We want to find the biaxial strain in the (001) plane at which LaClO (P4/nmm) has a minimum optical phonon frequency of 112.73 cm⁻¹, to within 1.00 cm⁻¹, using PBE calculations in VASP. Calculations are available only at the following settings: -3, -1.5, 0, +1.5 and +3 %.

Starting at 0 %, the result is 100.56 cm⁻¹. This is too low, and from one run alone we cannot tell which way to go. A second run at +1.5 % gives 90.46 cm⁻¹. Drawing a straight line through the two most recent results, the target lies at roughly -1.8 %. At the nearest setting, -1.5 %, the result is 109.94 cm⁻¹.

Continuing in the same direction to -3 % gives 112.92 cm⁻¹, as the previous step had not gone far enough. This is close enough to 112.73 cm⁻¹ to end the search, which took four runs in total. An interpolation between the runs places the exact value of 112.73 cm⁻¹ at roughly -2.90 %.